The search concerned 14 point defects in crystals that contain titanium. A defect formation energy of 2.29 eV, with a tolerance of 0.20 eV, was to be found, and the candidates were calculated one at a time at the SevenNet-l3i5 level with SevenNet.

The table below gives the outward shift of the neighbours of each candidate, as obtained in earlier calculations.

| candidate | crystal structure | defect | mean outward shift of neighbours (Å) |
|---|---|---|---|
| ZrTi2C3 | P-3m1 | C vacancy (next to 6 Ti), cell of 23 atoms | 0.124 |
| TiNb3N4 | P-6m2 | Nb vacancy (site 2 of 2), cell of 31 atoms | 0.100 |
| Zr2HfTiO8 | I-4 | Hf-on-Zr antisite (4-fold site), cell of 24 atoms | -0.029 |
| TiSiC2 | R3m | Si vacancy (site 2 of 4), cell of 47 atoms | 1.271 |
| TiSi3O8 | Cmmm | O vacancy (site 3 of 3), cell of 23 atoms | 0.211 |
| BaSrHfTiO6 | F-43m | Sr-on-Ba antisite, cell of 40 atoms | -0.033 |
| Ti2AlC | P6_3/mmc | C vacancy, cell of 31 atoms | 0.065 |
| TiNbGe4 | F222 | Nb vacancy, cell of 35 atoms | -0.051 |
| Ba2TiRuO6 | P4/mmm | O vacancy (next to 2 Ru), cell of 39 atoms | -0.050 |
| Ti2Al2NiCu2Ir | P-4m2 | Al-on-Ir antisite, cell of 32 atoms | 0.055 |
| TiNbSi4 | Amm2 | Ti-on-Si antisite (site 3 of 4), cell of 30 atoms | 0.048 |
| Hf3TiC4 | R-3m | Hf vacancy (site 1 of 2), cell of 31 atoms | 0.078 |
| ZrTi2Pb3O9 | Pmm2 | Zr-on-Pb antisite (site 2 of 2), cell of 30 atoms | -0.139 |
| TiCo6Mo | P-6m2 | Co vacancy (site 1 of 2), cell of 23 atoms | -0.033 |

In earlier results for point defects in crystals that contain titanium, candidates with a larger outward shift of the neighbours mostly showed a higher defect formation energy as well. The search is directed accordingly.

A first calculation for the Hf-on-Zr antisite in Zr2HfTiO8 gave -0.58 eV. The value falls short of the target. Accordingly, the O vacancy in TiSi3O8, whose outward shift of the neighbours is larger at 0.211 Å, was calculated next and yielded 5.30 eV. A linear estimate from the last two results indicated an outward shift of the neighbours of about 0.088 Å. The nearest remaining candidate, the Hf vacancy in Hf3TiC4 (0.078 Å), yielded 8.29 eV. The result for the Hf vacancy in Hf3TiC4 moved away from the target, contrary to the rule of thumb. The outward shift of the neighbours is therefore not the only factor, and the search was continued. A result above the target was obtained, so the Ti-on-Si antisite in TiNbSi4 was selected, having a smaller outward shift of the neighbours of 0.048 Å. The calculation gave 0.26 eV. A result below the target was obtained, so the C vacancy in Ti2AlC was selected, having a larger outward shift of the neighbours of 0.065 Å. The calculation gave 2.67 eV. Since the last result was too high, a candidate with a smaller outward shift of the neighbours was taken. For the Al-on-Ir antisite in Ti2Al2NiCu2Ir (0.055 Å), 2.23 eV was obtained. This crystal is therefore the one that was sought, and the search is ended.